## Which of the crystals of space group I4/mmm has the wanted density

The goal is a density of 6.69 g/cm³, with a tolerance of 0.30 g/cm³, among 11 crystals of space group I4/mmm. We work through them one by one with LDA calculations in VASP. Here's the mean atomic mass of each candidate, known before we start.

| candidate | mean atomic mass (u) |
|---|---|
| Ga | 69.72 |
| Sc | 44.96 |
| NbAl3 | 43.46 |
| Hf | 178.49 |
| CaPd2As2 | 80.55 |
| Be3Ru | 32.03 |
| Na | 22.99 |
| SnF4 | 38.94 |
| WSi2 | 80.00 |
| SnC2 | 47.58 |
| Cd3Pd | 110.91 |

Earlier results for crystals of space group I4/mmm show that those with a higher mean atomic mass mostly have a higher density. That gives us a way to choose the next candidate.

So we try Be3Ru first, and the density is 5.88 g/cm³. Since that's too low, we look for a higher mean atomic mass. For NbAl3 the mean atomic mass is 43.46 u, and the result is 4.71 g/cm³. Against what the rule of thumb suggests, NbAl3 takes us further from the target, which shows the mean atomic mass isn't the whole story. Since that's too low, we look for a higher mean atomic mass. For Ga the mean atomic mass is 69.72 u, and the result is 6.74 g/cm³. That is within the tolerance, so this crystal is the one we were looking for, found after three runs.